The target is a mean nearest-neighbour distance of 2.2624 Å for HgPbO3 (R32), with a tolerance of 0.0020 Å. The setting varied is the biaxial strain in the (0001) plane. Each run uses PBE in VASP. Only the settings -2, -1, 0, +1 and +2 % were available for the runs.

The starting point is 0 %. It gives 2.2443 Å.

The value obtained so far is too low. Since stretching a crystal usually moves its atoms apart, the search moves to +2 %. This run gives 2.2622 Å. The result is within the tolerance. No further runs are needed.